Problem: which of the 11 crystals that contain molybdenum has a formation energy of −1.0483 eV/atom, to within 0.0400 eV/atom? The formation energy is calculated with r2SCAN in VASP 6.6.1, one candidate at a time.

The candidates and their mean nearest-neighbour distances, as found in earlier calculations, are given in the table.

```json
[
  {"candidate": "WMo2N3", "structure": "Cmc2_1", "mean nearest-neighbour distance (Å)": 2.166},
  {"candidate": "W2MoSi6", "structure": "I4/mmm", "mean nearest-neighbour distance (Å)": 2.587},
  {"candidate": "VMo", "structure": "CsCl type", "mean nearest-neighbour distance (Å)": 2.651},
  {"candidate": "NbMo2N3", "structure": "P-6", "mean nearest-neighbour distance (Å)": 2.036},
  {"candidate": "NbAl3Mo4", "structure": "P4/mmm", "mean nearest-neighbour distance (Å)": 2.635},
  {"candidate": "TiCu2Mo", "structure": "P-6m2", "mean nearest-neighbour distance (Å)": 2.662},
  {"candidate": "Ti3Mo2C2N3", "structure": "R3m", "mean nearest-neighbour distance (Å)": 2.122},
  {"candidate": "NbMo2", "structure": "P-3m1", "mean nearest-neighbour distance (Å)": 2.756},
  {"candidate": "Ta2MoN3", "structure": "R32", "mean nearest-neighbour distance (Å)": 2.205},
  {"candidate": "TiMoN2", "structure": "P6_3/mmc", "mean nearest-neighbour distance (Å)": 2.156},
  {"candidate": "Nb2MoSi6", "structure": "C222", "mean nearest-neighbour distance (Å)": 2.551}
]
```

Among crystals that contain molybdenum, a larger mean nearest-neighbour distance has mostly gone with a higher formation energy in earlier results, and we use this to choose.

We begin with NbMo2, which gives −0.0909 eV/atom. Since the value exceeds the target, we choose a smaller mean nearest-neighbour distance: Ta2MoN3 (2.205 Å), which gives −1.0519 eV/atom. That is close enough to the target, so this crystal is the answer.